The aim is to find which of 12 crystals of two elements has a Debye temperature of 327 K, within 20 K. The Debye temperature is calculated for one candidate at a time, with LDA in CP2K 2026.2.

The mean atomic mass of each candidate is already known and listed below.

| candidate | structure | mean atomic mass (u) |
|---|---|---|
| Ge7C | Pmn2_1 | 65.05 |
| AlN | rock salt | 20.49 |
| NiGe2 | fluorite | 67.98 |
| ZnNi3 | Cu3Au type | 60.36 |
| Al3Cu | Cu3Au type | 36.12 |
| Ge3Sn5 | P-43m | 101.43 |
| AlSb | wurtzite | 74.37 |
| MnSi2 | I4/mcm | 37.04 |
| NiSe | zinc blende | 68.83 |
| Sn3P4 | P6_3/m | 68.58 |
| SbP3 | Pm | 53.67 |
| MnSe | NiAs type | 66.95 |

Earlier results for crystals of two elements point to a relation between mean atomic mass and Debye temperature. A higher mean atomic mass mostly comes with a lower Debye temperature. The search is guided by this relation.

1. Beginning with MnSi2, the calculated Debye temperature is 718 K.
2. Since the result lies above the target, a crystal with a higher mean atomic mass is taken next: Ge7C, at 65.05 u, which gives 397 K.
3. A straight line through the last two points indicates a mean atomic mass of about 71.16 u, and NiSe, whose mean atomic mass of 68.83 u is the nearest among the rest, returns 183 K.
4. Being below the target, this calls for a candidate with a lower mean atomic mass. MnSe, at 66.95 u, gives 317 K.

This value is within the tolerance. The search thus ends after four runs with this crystal.